I ask at which biaxial strain in its plane the minimum direct gap of Hf2Pt2Se3S5 (single layer) reaches 1.446 eV, within 0.010 eV, and answer it with PBEsol calculations in Quantum ESPRESSO. Only the settings 0, +0.75, +1.5 and +3 % are open to calculation.

Beginning with +0.75 %, I get 1.241 eV. Too low. To find the direction I need a second point, and at +1.5 % I obtain 1.316 eV.

A linear estimate from the last two runs puts the target near +2.80 %. I run at +3 %, the closest available setting, and get 1.441 eV. The result falls inside the tolerance, and I stop the search at this point.